Determination of the biaxial strain in the (11-20) plane at which Si3N4 (P31c) attains a prescribed mean nearest-neighbour distance

The aim is to identify the biaxial strain in the (11-20) plane for which the mean nearest-neighbour distance of Si3N4 (P31c) equals 1.731 Å to within 0.001 Å. This is addressed by calculations with MACE at the MACE-MPA-0 level. Runs are possible at -1, -0.5, 0, +0.5 and +1 % only, and no other settings were considered.

The search is started at 0 %, which yields 1.738 Å.

The last value was found to be too high. This points to the side of -1 %, because stretching a crystal usually moves its atoms apart, and a value of 1.731 Å was obtained with that setting.

This result meets the target within the tolerance. The search was accordingly concluded, two runs having been made in all.